Locating a target mean nearest-neighbour distance among crystals that contain nickel

Suppose we need a crystal with a mean nearest-neighbour distance of 2.6476 Å, within 0.0100 Å, from a set of 15 crystals that contain nickel. Calculations with MACE-MPA-0 in MACE 0.3.16 are done for one candidate after another. The candidates and their known mean atomic mass are these:

| candidate | mean atomic mass (u) |
|---|---|
| Fe6Co5Ni (Pmmm) | 57 |
| Ti4CoNi2IrSi4 (Pm) | 56 |
| NiPt7Si5Ge3 (Pm) | 111 |
| Mn2ZnNi4Ge (C2/m) | 60 |
| ZnNi2Ge (Heusler) | 64 |
| MnFe2Ni7Pt2 (Pmmm) | 81 |
| Fe2CoNi2Pt3 (Pmmm) | 109 |
| Ni4Cu5Pt (P4/mmm) | 75 |
| LaZnNi2 (P6_3/mmc) | 80 |
| Ti2NiPtSn2 (R3m) | 98 |
| NiPdSi2 (Pmm2) | 55 |
| Ni3PtSi4 (Pm) | 60 |
| Ti3Ni3Si2Ge (P-6) | 50 |
| La2NiSiO6 (P4/mmm) | 46 |
| Zr2Co3Ni (R-3m) | 70 |

The choice is guided by a trend seen in earlier results for crystals that contain nickel: a higher mean atomic mass mostly comes with a larger mean nearest-neighbour distance.

A first calculation for Ti3Ni3Si2Ge yields a mean nearest-neighbour distance of 2.4290 Å. The result is too low. Following the rule of thumb, we pick LaZnNi2, which has a higher mean atomic mass of 80 u, and obtain 2.6475 Å. This is the crystal we wanted, and the search ended after two runs.